At what strain along [111] under uniaxial stress does GaP (zinc blende) reach a maximum zone-centre phonon frequency without LO shift of 342.5 cm⁻¹, within 0.6 cm⁻¹? I worked it out with PET-OMat-S calculations in UPET. Runs are only possible at -2, -1, 0, +1 and +2 %, so I'll stick to those.

My first run was at +1 %, which gives 344.2 cm⁻¹. This is above the target, but one run isn't enough to know where to go, so the second run was at +2 %, giving 342.6 cm⁻¹. That is within the tolerance, so I stopped there.